This search looked for a crystal among 12 crystals that contain magnesium whose minimum direct gap was 2.415 eV to within 0.100 eV. Each candidate was calculated separately with PBE+D3(BJ) in CP2K. The geometries had been relaxed with a different method, PBE, prior to these calculations.

Values of mean atomic mass, available in advance for all candidates, are listed here.

```
candidate     structure  mean atomic mass (u)
SrMg2P2           P-3m1                    40
MgCd4Se5            R3m                    87
Mg3SeS2            P3m1                    36
SrMg2As2          P-3m1                    57
Ba2MgB6O12          R-3                    26
MgCd2O3          Cmc2_1                    50
Mg3TeSeS           P3m1                    52
Mg3Zn2O5           C2/m                    28
Mg4CdSe5          I-4m2                    60
Mg4SiGe2SnN8         P1                    31
Mg2ZnO3            Immm                    27
Li6MgO4          P6_3mc                    12
```

The choice was guided by earlier results for crystals that contain magnesium: in most of them, a higher mean atomic mass came with a smaller minimum direct gap.

Mg4CdSe5 was calculated first and gave 1.862 eV.

The result was below the target, so the next candidate had a lower mean atomic mass. This was Mg3TeSeS (52 u), which gave 1.258 eV.

Contrary to the rule of thumb, Mg3TeSeS moved the result away from the target. This showed that mean atomic mass alone did not decide the outcome, and the search went on. Since the last result fell short of the target, Mg3SeS2 was tried next, as its mean atomic mass of 36 u was lower. It gave 2.460 eV.

The target was met by Mg3SeS2, at 2.460 eV, after three runs in total.